One candidate at a time, the Debye temperature of 12 crystals that contain tungsten is calculated with MACE-MPA-0 in MACE 0.3.16 until one comes to 299.5 K within 10.0 K. The table gives the known mean atomic mass for every candidate.

```
candidate    structure  mean atomic mass (u)
HfWCN              R3m                    97
VW3Si4Ge4         Imm2                    84
Cr2AlWN4          P3m1                    46
HfWSiGe           Pmmm                   116
Ta3Ru2W         P4/mmm                   155
Hf2TiWN4          P2/m                    81
WSeO6            Fm-3m                    45
V5WN6             C2/m                    44
TaVWSi6           I4mm                    65
TaWMoN3             R3                    84
Mg2WMoH4O10         P1                    27
MgZnW2O8            P2                    49
```

Among crystals that contain tungsten, a higher mean atomic mass has mostly gone with a lower Debye temperature in earlier results. The choice follows this.

The search starts with TaVWSi6, which gives 582.7 K. That is too high. The next candidate has a higher mean atomic mass: Ta3Ru2W (155 u), which gives 300.0 K. That matches the target of 299.5 K within the tolerance, so this is the crystal looked for, found after two runs.